## Picking a crystal by its band gap: a look at crystals that contain selenium

Out of 14 crystals that contain selenium, which one comes to a band gap of 1.26 eV, within 0.05 eV? We check the candidates one after another with HSE06@PBE in GPAW. The structures themselves were not relaxed in these calculations. That step had been done earlier with PBE+D3(BJ).

Each candidate's mean atomic mass is known in advance, as the table shows:

\begin{tabular}{lr}
\hline
candidate & mean atomic mass (u) \\
\hline
HfPt2Se5S (Cm) & 110.6 \\
Hf3Se5S (Cm) & 106.9 \\
WSe3 (P4/mbm) & 105.2 \\
Ga3In3Se4S2 (Cm) & 77.8 \\
SnTeSeO8 (P3m1) & 41.2 \\
ZrSnSe4 (P-3m1) & 87.6 \\
W2Mo2Te3Se5 (P3m1) & 111.4 \\
Mo2TeSeS2 (Cm) & 77.1 \\
As2SeSI2 (Pmn2\_1) & 85.8 \\
WMoSe4 (Cc) & 99.3 \\
AlGaInSe2S (Cm) & 66.9 \\
Mo2Se3S (P3m1) & 76.8 \\
Sb2As2Te3SeS2 (P-1) & 91.9 \\
W2SeS3 (P-3m1) & 90.5 \\
\hline
\end{tabular}

Past results for crystals that contain selenium point the way, since a higher mean atomic mass in these crystals has mostly come with a smaller band gap.

SnTeSeO8 goes first, and its band gap comes out at 2.69 eV.

That is too high, so the next pick has a higher mean atomic mass: ZrSnSe4, at 87.6 u. It gives 1.01 eV.

A straight line through the last two results puts the target at a mean atomic mass of about 80.7 u. Of the crystals left, Ga3In3Se4S2 comes closest, at 77.8 u, and it gives 1.21 eV.

This is the crystal we were looking for.